# Matching a required volume per atom within a set of crystals of the NiAs type

Calculations with optB86b-vdW in VASP 6.6.1 were run on one candidate at a time to find which of 14 crystals of the NiAs type had a volume per atom of 22.32 Å³, within 0.60 Å³.

For each candidate, the mean atomic mass was known beforehand:

| candidate | mean atomic mass (u) |
|---|---|
| SiGe | 50.36 |
| NbN | 53.46 |
| MoN | 54.98 |
| WN | 98.92 |
| PdSi | 67.25 |
| TaSi | 104.52 |
| TaN | 97.48 |
| TiAs | 61.39 |
| AuSn | 157.84 |
| ZrTe | 109.41 |
| BeS | 20.54 |
| SiPb | 117.64 |
| SiC | 20.05 |
| ZrN | 52.62 |

Candidates were picked using a trend seen in earlier results for crystals of the NiAs type, where those with a higher mean atomic mass mostly showed a larger volume per atom.

1. The first calculation, for SiC, gave 8.47 Å³.
2. To bring the value up toward the target, ZrTe was taken next for its higher mean atomic mass of 109.41 u. The result was 23.73 Å³.
3. A straight line through the last two results put the target at a mean atomic mass of about 101.15 u. Of the remaining candidates, WN came nearest, with 98.92 u, and it gave 10.11 Å³.
4. The last two results, joined by a straight line, suggested a mean atomic mass of about 108.32 u. The next run was therefore for TaSi, at 104.52 u, and gave 15.91 Å³.

Outcome of the search: no match. Following the results and the rule used to choose candidates, the mean atomic mass of the wanted crystal was expected to lie between 104.52 u and 109.41 u. No untried candidate was in that window. The closest value, 23.73 Å³, came from ZrTe.